At what pressure does SrTiSeO2 (Pmm2) attain a lattice parameter c of 4.3675 Å, to within 0.0200 Å? Calculations with LDA in the unnamed code are used to answer this. Calculations are available only at the following settings: 0, 2.5, 5 and 7.5 GPa.

The search begins at 0 GPa, where the result is 4.5621 Å. The result up to this point is too high. Given that pressure usually shortens the lattice parameters, the setting 2.5 GPa is examined next. It gives 4.4253 Å.

Although the change was in the right direction, the target was not reached. Continuing to 5 GPa yields 4.3058 Å. The adjacent settings 2.5 GPa and 5 GPa enclose the target of 4.3675 Å between their results, and no further setting lies between them. Neither result is within the tolerance. The closest result is that of 2.5 GPa, 4.4253 Å, and a straight line between the two reaches the target near 3.7 GPa.

All runs of this study are tabulated below in the order of their execution.

| pressure (GPa) | c (Å) |
|---|---|
| 0 | 4.5621 |
| 2.5 | 4.4253 |
| 5 | 4.3058 |